For FeCo7 (Cmm2), where does the volume per atom hit 11.16 Å³, to within 0.01 Å³, as we vary the strain along [010] under uniaxial stress? We find out with MACE-MPA-0 in MACE. Now, runs can be done at -2, -1, 0, +1 and +2 %, but not at any other setting.

First we try 0 %. That gives 11.03 Å³. What we have so far is too low. Physics helps here: stretching a crystal usually gives it more volume. Following that, the next setting is +2 %, and it gives 11.16 Å³. That is close enough, and with two runs made the search is finished.